The question here: at what biaxial strain in the (100) plane does the volume per atom of NbTe4 (P4/mcc) reach 28.02 Å³, within 0.06 Å³? We answer it with PBEsol calculations in Quantum ESPRESSO 7.5. In this set of calculations, runs are possible at -1.5, -0.75, 0, +0.75 and +1.5 % and nowhere in between.

A first run at 0 % comes out at 28.68 Å³.

So far the result is too high. We know that stretching a crystal usually gives it more volume. That points us to −1.5 %, and this run gives 28.05 Å³.

That meets the target, so we stop after two runs.